The goal is an ionisation energy of 5.32 eV for Al3Sb2As (P3m1), give or take 0.02 eV. The question is what thickness of a film with (11-20) faces gets there. We use PBEsol calculations in VASP to find out. Runs were possible at a fixed set of settings only. These were 4.2, 6.4, 8.5 and 10.6 Å.

We start at 8.5 Å. The result is 5.01 eV. The result is below the target. We need a second point to learn the direction. At 10.6 Å, we get 4.97 eV.

Wrong direction. We switch to 6.4 Å and get 5.07 eV. Right direction, too small a step. At 4.2 Å, further on, the result is 5.32 eV. The target is reached, and the search ends after four runs.